Biaxial strain in the (0001) plane as a control parameter for the volume per atom of NaS (P6_3/mmc)

This protocol describes a search for the biaxial strain in the (0001) plane at which the volume per atom of NaS (P6_3/mmc) equals 21.580 Å³ within 0.030 Å³. All runs use PBEsol in VASP. Keep in mind that calculations are possible at -0.5, 0, +0.5 and +1 % and at no other settings.

At -0.5 %, the first calculation gives 21.410 Å³.

Known from physics: stretching a crystal usually gives it more volume. With the current value too low, the search moves to 0 % and obtains 21.576 Å³. Since this value is within the tolerance, we stop here, after two runs.